# Search of crystals that contain antimony for a given volume per atom

r2SCAN calculations in the unnamed plane-wave code, one candidate at a time, seek a volume per atom of 36.9 Å³ (within 0.5 Å³) among 12 crystals that contain antimony. The candidates, with their known mean atomic mass:

```
candidate          mean atomic mass (u)
Sr3Si2Sb4 (C2/c)                   89.6
AlSb (P4_2/mnm)                    74.4
BSbO4 (I4_1/amd)                   32.8
In6SbAs5 (P3m1)                    98.8
YInPt2Sb (P4/nmm)                 143.1
In2BiSb (P-4m2)                   140.1
Zr2SbAs3S12 (Pm)                   50.8
AlInSbN (R3m)                      69.4
Al2GaIn2Sb5 (R3m)                  96.2
Ga2InSb3 (Imm2)                   103.3
Ba6BiSbN2 (P-6m2)                 118.3
Ga3SbP2 (P3m1)                     65.5
```

Earlier results for crystals that contain antimony show that a higher mean atomic mass mostly goes with a larger volume per atom. This guides the choice among the candidates.

The search starts with Ga3SbP2, whose volume per atom comes out as 23.0 Å³.

This is too low, so a crystal with a higher mean atomic mass comes next: Ba6BiSbN2, with 118.3 u. It gives 33.8 Å³.

A linear estimate from the last two results places the target near a mean atomic mass of 133.5 u. The closest remaining candidate is In2BiSb, at 140.1 u, giving 36.9 Å³.

The result is within the tolerance, and this crystal is the one sought.